### Finding the biaxial strain in the (001) plane that gives SnPbTeSe (P4/mmm) a set volume per atom

Find, with PET-OMat-S in UPET, the biaxial strain in the (001) plane that gives SnPbTeSe (P4/mmm) a volume per atom of 31.331 Å³ within 0.080 Å³. The calculations can be run at -3, -2, -1 and 0 % and at no other setting.

At -2 %: 30.715 Å³.

Value too low. Since stretching a crystal usually gives it more volume, next: -1 %, giving 31.277 Å³.

The target of 31.331 Å³ is met within the tolerance, and the search stops here.